The aim was to identify, among 11 crystals of space group R-3 that contain oxygen, a crystal whose density equals 6.5 g/cm³ to within 0.1 g/cm³. Calculations at the MACE-MPA-0 level were run with MACE for one candidate at a time.

Known values of the mean atomic mass for the candidates are listed as follows.

```
candidate	mean atomic mass (u)
BaZrB2O6	35
Ga3InO6	42
Li2IrReO6	49
K2LiOs2O6	51
LiAsO3	26
RbSn2Sb3O12	49
LiBiO3	53
La2MgMoO6	49
Pr2TiAlO6	45
La2AlBiO6	61
LiSbO3	35
```

Since, for crystals of space group R-3 that contain oxygen, a higher mean atomic mass has mostly been accompanied by a higher density in earlier results, candidates are chosen with this in view.

The search was started with Li2IrReO6. Its density was found to be 7.9 g/cm³. The value exceeds the target. Accordingly, BaZrB2O6, whose mean atomic mass is lower at 35 u, was calculated next and yielded 4.2 g/cm³. A linear estimate from the last two results placed the target at a mean atomic mass of about 44 u. The nearest candidate left was Pr2TiAlO6 (45 u), which gave 6.5 g/cm³. The search was concluded with Pr2TiAlO6, whose value of 6.5 g/cm³ meets the target of 6.5 g/cm³. Altogether, three runs were needed.